Calculations with r2SCAN in VASP 6.6.1, made for one candidate at a time, are used to identify which of 13 crystals that contain sodium has a formation energy of −2.5045 eV/atom, within 0.1000 eV/atom. For each candidate, the mean nearest-neighbour distance is known from earlier calculations and is given here.

```
candidate    structure  mean nearest-neighbour distance (Å)
NaNb4O5F        P4/mmm                                2.158
NaAuBr2           R-3m                                2.916
Na2CdSe2O6        R-3m                                1.890
K2Na2H4Se3S         Cm                                1.911
NaSb            P2_1/c                                3.046
NaLaTi2O6        Fm-3m                                2.098
NaAlF4            Cmcm                                1.878
Na3Li2ReO6          C2                                2.010
Na2BrN           P-6m2                                2.423
Na2CdPb          F-43m                                3.190
Na3TlF6          Fm-3m                                2.320
NaBe2Ge2        P4/nmm                                2.463
NaTaO3             R-3                                2.006
```

For crystals that contain sodium, earlier results indicate that the formation energy is mostly higher where the mean nearest-neighbour distance is larger. This trend guides the choice.

As a starting point, NaLaTi2O6 is calculated, giving a formation energy of −3.3437 eV/atom. This is too low, so a crystal with a larger mean nearest-neighbour distance comes next: NaBe2Ge2, whose mean nearest-neighbour distance is 2.463 Å. It gives 0.0302 eV/atom. From a straight line through the two latest points, a mean nearest-neighbour distance of about 2.189 Å is expected to meet the target. Next comes NaNb4O5F, whose mean nearest-neighbour distance of 2.158 Å is the closest available, with a result of −2.5273 eV/atom. This crystal is therefore the one sought, and the search ends.